### A crystal with a chosen minimum direct gap among crystals of four elements

Which of 10 crystals of four elements has a minimum direct gap of 4.6 eV, within 0.1 eV? Each candidate is calculated in turn. The calculations use HSE06 in VASP. The structures used here come from an earlier relaxation with PBEsol.

For all candidates, the mean atomic mass is known in advance. The values follow.

| candidate | structure | mean atomic mass (u) |
|---|---|---|
| AlGaInN3 | P3m1 | 42.3 |
| Al2GaInN4 | P-42m | 36.8 |
| Y2ScInN4 | P2/m | 49.2 |
| NaLi2CuO2 | I4mm | 22.1 |
| Si2GeSnO8 | Immm | 31.3 |
| CdCu2SnS4 | I-42m | 60.8 |
| Rb2GeSnI6 | P4/mmm | 112.4 |
| ScTaPb2O6 | I4/m | 73.6 |
| HgSiH2O4 | Pm | 36.8 |
| SrTi2PbO6 | Pmm2 | 48.7 |

Among crystals of four elements, a higher mean atomic mass mostly goes with a smaller minimum direct gap. Earlier results show this. The choice of candidate follows from it.

Al2GaInN4 is calculated first. Its minimum direct gap is 3.2 eV.

The result is too low. Next comes NaLi2CuO2, with a lower mean atomic mass of 22.1 u. Its value is 4.5 eV.

This is the crystal sought. The search is complete.